I used r2SCANh in VASP to find which of 10 crystals that contain gallium reaches a band gap of 4.635 eV. The tolerance was 0.100 eV, and each run covered one candidate. Before these calculations, the structures were relaxed with PBE.

The mean atomic mass is already known for each candidate. Here it is:

```
candidate   structure  mean atomic mass (u)
AlGa4InSb6         Cm                    96
Ga2InAs2P        P3m1                    73
Al2GaP3          P3m1                    36
Al2GaAs3         P3m1                    58
AlGa3O6            R3                    33
GaAgO2       P6_3/mmc                    52
LuGaO3            R32                    59
AlGaIn2Sb4        R3m                   102
GaCuO2       P6_3/mmc                    41
AlGaIn2O6          R3                    42
```

For crystals that contain gallium, earlier results link the two properties in opposite directions. Those with a higher mean atomic mass mostly have a smaller band gap. I picked candidates on that basis. The first candidate is Ga2InAs2P. Its band gap comes out as 0.702 eV. The value is too low. Next came AlGa3O6, with a lower mean atomic mass of 33 u. That gives 4.610 eV. That settles it, after two runs in total.